Our task is to locate the biaxial strain in the (001) plane that brings the density of Pt2Si (I4/mmm) to 15.25 g/cm³, within 0.01 g/cm³, by means of PBEsol calculations in Quantum ESPRESSO. Calculations are available only at the following settings: -1, -0.5, 0, +0.5 and +1 %.

A first calculation at +1 % gives a value of 15.07 g/cm³. We know from physics that stretching a crystal usually lowers its density. With the present value too low, the appropriate next setting is 0 %, and the calculation there gives 15.19 g/cm³. A linear estimate from the last two results places the target near -0.50 %. We therefore run at -0.5 %, the nearest setting available, and obtain 15.25 g/cm³. This agrees with the target within the tolerance, and the search concludes.